At which number of layers does the minimum direct gap of Ge2CO2 (I-4m2) reach 2.06 eV, within 0.01 eV? We answer this with calculations using r2SCAN+D3(BJ) in VASP 6.6.1. Runs can be done at 1, 2, 3 and 5 layers, and at no other setting.

Run 1 is at 5 layers and gives 2.02 eV. The result of the first run, made at the edge of the range of settings, was below the target. This leaves settings on one side only. Of these, 3 layers is run next, with the result 2.06 eV. This lies within the tolerance around the target, and the search is complete after two runs.